Using rev-vdW-DF2 in VASP, I searched for the pressure at which the calculated lattice parameter c of GaBPN (P3m1) equals 8.8259 Å to within 0.0200 Å. Calculations can be carried out only at the following settings: 0, 0.5, 1, 1.5 and 2 GPa.

My first run used 0 GPa and gave a value of 9.1447 Å. The value obtained so far was too high. Since pressure usually shortens the lattice parameters, I chose 1 GPa as the next setting, which gave 8.9696 Å. The last two runs, joined by a straight line, point to about 1.82 GPa. At 2 GPa, the closest available setting, I obtained 8.8331 Å. This lies within the tolerance around the target of 8.8259 Å, so I ended the search after three runs.

The runs discussed so far are summarised below, in the order in which I made them.

\begin{tabular}{lr}
\hline
pressure (GPa) & c (Å) \\
\hline
0 & 9.1447 \\
1 & 8.9696 \\
2 & 8.8331 \\
\hline
\end{tabular}